# Pressure required for a given lattice parameter a of Ti7C2N5 (C2/m)

The question is which pressure gives Ti7C2N5 (C2/m) a lattice parameter a of 9.9122 Å, allowing 0.0060 Å. It is settled by r2SCAN calculations in VASP. Runs exist for 0, 4, 8 and 12 GPa only.

At 0 GPa, the starting point, the result is 10.0007 Å. So far the result is too high, and pressure usually shortens the lattice parameters. The search therefore moves to 4 GPa, which gives 9.9547 Å. A straight line through the last two runs reaches the target at about 7.7 GPa. The nearest available setting is 8 GPa, which gives 9.9117 Å. Here the result is close enough to 9.9122 Å to fall within the tolerance, which ends the search.

The table below gives every run in the sequence in which it was performed.

```
pressure (GPa)	a (Å)
0	10.0007
4	9.9547
8	9.9117
```